Screening crystals of space group P4/mmm that contain nitrogen for a chosen maximum zone-centre phonon frequency without LO shift

Which of 9 crystals of space group P4/mmm that contain nitrogen has a maximum zone-centre phonon frequency without LO shift of 489 cm⁻¹, within 10 cm⁻¹? We answer this one candidate at a time. Each calculation uses PBE in SIESTA 5.4.2.

The table gives the mean nearest-neighbour distance for each candidate. These values come from earlier calculations.

```
candidate  mean nearest-neighbour distance (Å)
ZrGeN2                                   2.303
ZrNbCN                                   2.257
Li5GaTeN2                                2.134
HfTiN2                                   2.208
ZrTiN2                                   2.224
La2PN                                    2.867
Sc3AlN4                                  2.139
YAlN2                                    2.299
Hf2CN                                    2.300
```

Earlier results for crystals of space group P4/mmm that contain nitrogen show a pattern. Those with a larger mean nearest-neighbour distance mostly have a lower maximum zone-centre phonon frequency without LO shift. This guides the choice.

The first calculation is for YAlN2. It yields 591 cm⁻¹. The value is too high. We choose ZrGeN2, whose mean nearest-neighbour distance is larger, at 2.303 Å. It returns 419 cm⁻¹. The result lies below the target. So we move to a smaller mean nearest-neighbour distance. Hf2CN, with 2.300 Å, gives 538 cm⁻¹. The search ends without a match. The results so far and the search rule place the wanted crystal at a mean nearest-neighbour distance between 2.300 Å and 2.303 Å. None of the untried candidates lies in that range. The closest result is that of Hf2CN, at 538 cm⁻¹.